**Determination of the biaxial strain in the (001) plane that yields a prescribed mean nearest-neighbour distance in YMgAuPb (F-43m)**

Calculations with MS2 in GPAW 26.7.0 are used to find the biaxial strain in the (001) plane for which YMgAuPb (F-43m) attains a mean nearest-neighbour distance of 3.1003 Å, to within 0.0010 Å. The settings considered here are restricted to -1, 0, +1 and +2 %.

An initial run is made at 0 % and results in 3.0940 Å. It is known that stretching a crystal usually moves its atoms apart. With the current value too low, the calculation was therefore repeated at +1 %, which yielded 3.1002 Å. This lies within the tolerance, and the search was concluded after two runs.